### Tuning the minimum direct gap of WS2 (R3m) by number of layers

This search looks for the number of layers that brings the minimum direct gap of WS2 (R3m) to 1.849 eV. A deviation of up to 0.010 eV is accepted. All runs use PBE in FLEUR. Structural relaxation was done separately, using PBE+D3(BJ). Only the settings 1, 2, 3 and 4 layers were available for the runs.

Run one is at 3 layers, with a result of 1.769 eV.

The value is too low. A single run cannot show the trend, so we also run at 1 layer. That gives 1.925 eV.

The runs at 1 layer and 3 layers lie on opposite sides of the target. The next setting, 2 layers, lies between them. It yields 1.844 eV.

This is close enough to the target value of 1.849 eV. The search therefore ends.